Finding the pressure that gives SiGeO4 (P6_3) a chosen mean nearest-neighbour distance

The question here is at which pressure the mean nearest-neighbour distance of SiGeO4 (P6_3) reaches 1.632 Å, within 0.001 Å. We answer it with PBE calculations in Quantum ESPRESSO 7.5. The settings we can run are 0, 3, 6, 9 and 12 GPa, and those are the only ones available to us.

Starting at 0 GPa, we get 1.646 Å. Here the physics tells us where to go: pressure usually brings the atoms closer together. Our value is too high, so we step to 6 GPa and get 1.632 Å. This result is close enough to the target of 1.632 Å, which ends the search.